Question: at which share of Te replaced by Se does the lattice parameter a of Bi2Te3 (R-3m) reach 7.62 Å, within 0.02 Å? We answer it with calculations using r2SCAN+D3(BJ) in the unnamed plane-wave code. The available settings are 0, 33.3, 66.7, 83.3 and 100 %. There are no runs at any other setting.

We start at 33.3 %. That gives 7.44 Å.
That is too low, and one run does not tell us which way to go. So a second run at 0 %: it gives 7.61 Å.
Inside the tolerance. The search finishes after two runs.